The task is to find the pressure at which SiC (zinc blende) has a lattice parameter a of 4.3607 Å, to within 0.0030 Å. I use PBE in Quantum ESPRESSO 7.5 for the runs. In this workflow I am limited to the settings 0, 2.5, 5, 7.5 and 10 GPa.

My first run is at 0 GPa and gives 4.3793 Å. So far the result has been too high. Pressure usually shortens the lattice parameters, which is why I chose 2.5 GPa for the next run. The result was 4.3625 Å. That is within the tolerance, so the search stops here.